### Reaching a wanted mean nearest-neighbour distance in HfCrSb2 (P-3m1): a scan of the biaxial strain in the (0001) plane

For HfCrSb2 (P-3m1), the biaxial strain in the (0001) plane is varied until the mean nearest-neighbour distance reaches 2.7306 Å within 0.0010 Å, with each run calculated by LDA in SIESTA 5.4.2. At settings other than -1, 0, +1 and +2 %, no runs could be done.

At 0 %, the first calculation gives 2.7231 Å.

Up to this point the value was too low. It is known that stretching a crystal usually moves its atoms apart, so the search moved to +1 % and obtained 2.7302 Å.

This is within the tolerance, so the search ended after two runs.